Target volume per atom for Li2S (antifluorite): a search over share of S replaced by Se

The aim is to find the share of S replaced by Se at which Li2S (antifluorite) has a volume per atom of 16.048 Å³, to within 0.100 Å³. I use MACE-MPA-0 in MACE 0.3.16. The settings I can compute are limited to 0, 25, 50, 75 and 100 %.

At 75 %, the result is 17.742 Å³. That is too high, and one run does not show which way to go, so I try 25 %. It gives 16.347 Å³. The value moved the right way but stopped short, so I try 0 %, further along. It gives 15.680 Å³. I found no setting that works. The target of 16.048 Å³ lies between the results for 0 % and 25 %, which are neighbours in the list, yet both miss the tolerance. Closest: 25 %, with 16.347 Å³. Linear interpolation puts the target near 14 %.